# Locating the biaxial strain in the (0001) plane at which MoSe2 (P6_3/mmc) reaches a set strain normal to the plane

The aim is to find the biaxial strain in the (0001) plane at which MoSe2 (P6_3/mmc) has a strain normal to the plane of 0.408 %, to within 0.080 %. Calculations use LDA in Quantum ESPRESSO 7.5. We can run the calculation at -1.6, -0.8, +0.8 and +1.6 %, but not at any other setting.

A first run at +1.6 % yields -0.792 %. The value so far is too low. Since a crystal that is stretched in a plane usually gets thinner across it, the next run moves to +0.8 %. It gives -0.401 %. A straight line through the last two runs reaches the target at about -0.86 %. The nearest available setting is -0.8 %, which gives 0.434 %. With this, the target is met and the search is complete.